Searching among films that contain nickel for a target maximum atomic spin moment

The target is a maximum atomic spin moment of 2.8 μB, within 0.1 μB, among 12 films that contain nickel. Calculations with PBE in Quantum ESPRESSO were done for one candidate at a time. The density of states near the Fermi level of each candidate is already known from earlier calculations and is listed in the table below.

```
candidate,crystal structure,film,DOS within 0.2 eV of the Fermi level (states/eV per atom)
MnInNi2(110),Heusler,4.3 Å,0.67
MnGaNiAg(110),P4mm,6.1 Å,0.68
Ni3Pt2(100),C2/m,11.2 Å,1.59
Ni2AuIr(110),Pmmm,4.3 Å,1.28
AlCoNi3Pt(100),–,"13 Å, Al at the surface",1.13
Hf2CoNiSi2(110),–,"8 Å, Ni at the surface",0.79
BeFeNi2(110),P4/mmm,5.4 Å,0.71
NiAg2Pd(110),Pmmm,4.6 Å,1.08
Ni3Cu(10-10),–,"9 Å, Cu at the surface",1.62
Fe2NiCu(110),P4/mmm,5.4 Å,0.89
Ni2Pt(010),P2_1/m,5.3 Å,1.94
Fe3Co2Ni(110),P4/mmm,8.1 Å,0.71
```

Previous results indicate that, for films that contain nickel, those with a higher density of states near the Fermi level tend to have a smaller maximum atomic spin moment. I used this to select the candidates.

First, MnGaNiAg(110) was calculated, and the result is 3.8 μB. As this is too high, a crystal with a higher density of states near the Fermi level was needed, and Fe2NiCu(110), at 0.89 states/eV per atom, gives 3.0 μB. Based on a straight line through the last two results, the density of states near the Fermi level needed is about 0.94 states/eV per atom. The closest remaining candidate is NiAg2Pd(110) (1.08 states/eV per atom), giving 0.7 μB. The closest result obtained was 3.0 μB, for Fe2NiCu(110). According to the trend in the results and the guiding rule, a density of states near the Fermi level between 0.89 states/eV per atom and 1.08 states/eV per atom would be needed, but no candidate left to try had a value in that range, and so the search was brought to an end at this point.